At what pressure does the volume per atom of CdCu2WO4 (I4mm) come to 11.2 Å³ within 0.2 Å³? I determined this with PBEsol calculations in VASP. The available runs cover 0, 4, 8 and 16 GPa and nothing in between.

My first calculation is at 0 GPa. It gives 15.9 Å³.

At this point the value was too high, and it is known that pressure lowers the volume per atom. Following that, I tried 8 GPa, which gave 12.1 Å³.

The value moved toward the target but not enough, so I try 16 GPa, further along. It gives 11.3 Å³.

This result meets the target within the tolerance, and three runs were enough.